Density of WMoSi3Ge (Cm) as a function of biaxial strain in the (001) plane

The aim of this series of runs is to find the biaxial strain in the (001) plane at which the density of WMoSi3Ge (Cm) reaches 8.248 g/cm³, within 0.020 g/cm³. Each run is a PBE calculation in SIESTA 5.4.2. Calculations in this data set can be run only at 0, +1, +2 and +3 %, and no intermediate settings are available.

The first run, at 0 %, gives 8.511 g/cm³. The value so far was too high, and since stretching a crystal usually lowers its density, the search moved to +1 %, which gave 8.381 g/cm³. From a straight line through the previous two points, the target should lie at about +2.0 %. The run at +2 %, the closest setting available, returns 8.254 g/cm³. With this the search was complete, since the result is within the tolerance.